The aim is to find, among 10 crystals of space group Pa-3, a crystal whose band gap is 0.26 eV to within 0.05 eV. Candidates are calculated one after another using LDA in GPAW 26.7.0. The volume per atom of each candidate is known from earlier calculations and is listed below.

```
candidate  volume per atom (Å³)
PdSe2                    18.843
PbO2                     12.449
SnO2                     10.749
SiSb2                    23.711
PdP2                     15.133
SiO2                      7.269
GeO2                      8.527
PtAs2                    17.513
RuS2                     14.202
PtS2                     16.076
```

In earlier results for crystals of space group Pa-3, the volume per atom and the band gap mostly move in opposite directions, so that a larger volume per atom tends to accompany a smaller band gap. This informs the choice of candidate.

For the first candidate, SiO2, the band gap comes out as 4.61 eV. The last value being too high, SiSb2 follows, with a larger volume per atom of 23.711 Å³. It returns 0.00 eV. Since the value falls short of the target, the next candidate has a smaller volume per atom. This is PdSe2 (18.843 Å³), which yields 0.00 eV. The result is too low, so a crystal with a smaller volume per atom is taken next: PtAs2, with a volume per atom of 17.513 Å³. It gives 0.25 eV. This candidate satisfies the target within the tolerance, which completes the search after four runs.